The task is to find, among 10 films with (001) faces, one with an ionisation energy of 6.0 eV within 0.2 eV. The ionisation energy is calculated with HISS in the unnamed plane-wave code, candidate by candidate. Structures come from an earlier relaxation with HSE06.

For each candidate, the band gap from earlier calculations is listed below.

```
candidate       crystal structure    film  band gap (eV)
BaMoO4(001)                I4_1/a  12.6 Å          6.354
Ca2PN3(001)                  Cmce  16.8 Å          3.966
SrGeF6(001)                 Fm-3m  12.6 Å          9.358
BaTiS4(001)                  C2/c  13.9 Å          2.686
ScVO4(001)                 I4_1/a  13.2 Å          4.845
Ba2CuP2O8(001)               C2/m  13.2 Å          4.722
GaBiO3(001)                  Pcca   9.9 Å          3.405
Ag2SeO4(001)                 Fddd  12.5 Å          3.471
Bi2SO2(001)                  Pnnm   7.6 Å          2.762
GeN2(001)                    Pa-3   9.4 Å          2.917
```

Among films with (001) faces, a larger band gap has mostly gone with a higher ionisation energy in earlier results, and the choice follows this.

Ag2SeO4(001) comes first and gives 8.1 eV.

The result is above the target, so the next candidate has a smaller band gap. BaTiS4(001), at 2.686 eV, gives 6.1 eV.

This crystal fits the target within tolerance, so the search stops here.